A screen of crystals of space group R-3c that contain oxygen for a target band gap

We searched 8 crystals of space group R-3c that contain oxygen for a band gap of 5.69 eV (within 0.09 eV). The band gap of each candidate was computed in turn with HSE06 in VASP.

Each candidate's formation energy is already available from earlier calculations, and we list these values here.

| candidate | formation energy (eV/atom) |
|---|---|
| In2O3 | −1.653 |
| SrTiO3 | −3.322 |
| ScAlO3 | −3.372 |
| SrHfO3 | −3.551 |
| SrSnO3 | −2.313 |
| TaAgO3 | −2.122 |
| CdSiO3 | −1.969 |
| SrZrO3 | −3.463 |

We are guided by earlier results for crystals of space group R-3c that contain oxygen, in which a higher formation energy mostly came with a smaller band gap.

Calculating SrZrO3 first, we find a band gap of 5.28 eV. The result falls short of the target, which points to a lower formation energy. We therefore take SrHfO3 (−3.551 eV/atom) and obtain 5.71 eV. This meets the target of 5.69 eV within the tolerance, so the search ends with this crystal.